## Adjustment of share of Mg replaced by Ca to a target volume per atom in MgSe (zinc blende)

For MgSe (zinc blende), the share of Mg replaced by Ca is sought at which the volume per atom equals 26.16 Å³ within a tolerance of 0.40 Å³. The calculations use PBEsol in VASP 6.6.1. At settings other than 0, 16.7, 66.7, 83.3 and 100 %, no runs could be done.

A first run is made at 100 %. It gives 34.47 Å³. The value from the first run is too high, and that run used the extreme setting. Accordingly, the search continues on the one remaining side with 66.7 %, which gives 31.43 Å³.

By a linear estimate based on the last two runs, the target lies at about 9 %. The next run is therefore at 16.7 %, with the result 27.42 Å³. Drawing a straight line through the two most recent results gives an estimate of about 1 %. At the nearest available setting, 0 %, the value is 26.15 Å³. The value 26.15 Å³, obtained at 0 %, meets the target after four runs.